The aim is to find the biaxial strain in the (001) plane that brings the in-plane stress of Al2Ga3InN6 (Cm) to -6.956 GPa, to within 0.600 GPa. Calculations use PBE in the unnamed code. Only the settings -2, -1, +1 and +2 % are available for runs.

Starting at -1 %, the calculation yields -3.236 GPa.

The value so far is too high. Since more stretching needs more tensile stress, the next run uses -2 %, which gives -6.663 GPa. This lies within the tolerance of the target, so the search ends after two runs.